We searched 10 films that contain magnesium for a band gap of 2.680 eV within 0.100 eV, calculating one candidate at a time with PBEsol in VASP. The mean nearest-neighbour distance of each candidate is known from earlier calculations and listed below.

```json
[
  {"candidate": "Mg2ZnHgSe4(010)", "crystal structure": "Cm", "film": "8.4 Å", "mean nearest-neighbour distance (Å)": 2.4775},
  {"candidate": "MgCd3(0001)", "crystal structure": "P6_3/mmc", "film": "7.5 Å", "mean nearest-neighbour distance (Å)": 3.0612},
  {"candidate": "Mg2InAu(0001)", "crystal structure": "–", "film": "8 Å, In at the surface", "mean nearest-neighbour distance (Å)": 2.7439},
  {"candidate": "Mg2ZnNiSn2(11-20)", "crystal structure": "R3m", "film": "4.4 Å", "mean nearest-neighbour distance (Å)": 2.5631},
  {"candidate": "MgCd2Te3(010)", "crystal structure": "Imm2", "film": "6.9 Å", "mean nearest-neighbour distance (Å)": 2.7648},
  {"candidate": "MgMnGe(001)", "crystal structure": "–", "film": "13 Å, Mg at the surface", "mean nearest-neighbour distance (Å)": 2.5563},
  {"candidate": "KMgBi(100)", "crystal structure": "P4/nmm", "film": "4.9 Å", "mean nearest-neighbour distance (Å)": 3.0491},
  {"candidate": "Mg4AlSb(11-20)", "crystal structure": "R-3m", "film": "7.0 Å", "mean nearest-neighbour distance (Å)": 2.7834},
  {"candidate": "MgWO4(110)", "crystal structure": "I4_1/amd", "film": "4.8 Å", "mean nearest-neighbour distance (Å)": 1.8499},
  {"candidate": "Mg2SiGeO6(100)", "crystal structure": "–", "film": "10 Å, Ge at the surface", "mean nearest-neighbour distance (Å)": 1.8080}
]
```

Earlier results for films that contain magnesium show that those with a larger mean nearest-neighbour distance mostly have a smaller band gap, which guides the choice. Starting with Mg2ZnNiSn2(11-20), the band gap comes out as 0.000 eV. Below the target, hence Mg2SiGeO6(100) next, whose mean nearest-neighbour distance of 1.8080 Å is smaller. Result: 2.665 eV. This lies close enough to the target of 2.680 eV, which makes this crystal the answer.